Using PBE in CP2K, we calculate the formation energy of 12 crystals of space group I-42m one after another until one reaches -3.0853 eV/atom within 0.1000 eV/atom. For each candidate, the volume per atom is known from earlier calculations and appears in the table below.

| candidate | volume per atom (Å³) |
|---|---|
| KTi2BiO6 | 12.1 |
| NaLaZr2O6 | 13.8 |
| TiZnCu2Se4 | 22.9 |
| Li2Cu2SnS4 | 20.4 |
| KScZr2O6 | 13.2 |
| BaSrTa2N2O4 | 13.7 |
| Li3SbTe4 | 32.3 |
| Mg4TeSe2S | 28.2 |
| BaSrHf2O6 | 14.4 |
| Li2ZnSnS4 | 21.8 |
| Ba3Sr3Pb2SO | 36.6 |
| NaTi2BiO6 | 11.7 |

For crystals of space group I-42m, earlier results link a larger volume per atom to a higher formation energy in most cases, which directs the search. Starting with Li3SbTe4, we find a formation energy of -0.5635 eV/atom. The value exceeds the target, and we choose KScZr2O6, whose volume per atom is smaller at 13.2 Å³. It gives -3.0338 eV/atom. With this result, the search finds the crystal that matches the target of -3.0853 eV/atom.